Target: a formation energy of -0.6969 eV/atom, within 0.1000 eV/atom. The candidates are 10 crystals that contain calcium. Their formation energy is calculated one by one with PBEsol in GPAW. Earlier calculations give the mean nearest-neighbour distance of each candidate. The table lists them.

```
candidate   structure  mean nearest-neighbour distance (Å)
CaSb2O6         P-31m                                 2.04
CaTiN2          I-42d                                 2.04
CaZrFe4         F-43m                                 2.61
BaCaZrHfO6       Pmmm                                 2.23
CaAlBiO        P6_3mc                                 2.17
Ca3SnH2          Cmcm                                 2.39
CaTi2Pb2       P4/nmm                                 2.91
Ca2ScTaO6       Fm-3m                                 2.14
CaAuAs       P6_3/mmc                                 2.76
Ca2Y2Bi2C       P-6m2                                 2.76
```

Earlier results for crystals that contain calcium show a trend. Those with a larger mean nearest-neighbour distance mostly have a higher formation energy. This guides the choice. The rule applies only to crystals that contain calcium. The opening candidate is CaSb2O6, with a result of -1.9717 eV/atom. The result is below the target. So a crystal with a larger mean nearest-neighbour distance comes next: Ca3SnH2, at 2.39 Å. It yields -0.6775 eV/atom. It matches the target of -0.6969 eV/atom. The search stops after two runs.